For SiGe (P-6m2), the task is to find the pressure at which the volume per atom equals 21.37 Å³ to within 0.03 Å³. The runs below are SevenNet-0 calculations done in SevenNet. Calculations are available at 0, 0.5, 1, 1.5 and 2 GPa and at no other settings.

We start at 0 GPa. This gives 21.97 Å³.

To correct a value that is too high, we use the fact that pressure lowers the volume per atom. This leads to 0.5 GPa, and the run gives 21.81 Å³.

A linear estimate from the last two runs puts the target near 1.87 GPa. The nearest setting we can use is 2 GPa. It gives 21.38 Å³.

That is close enough to 21.37 Å³, and no further runs are needed.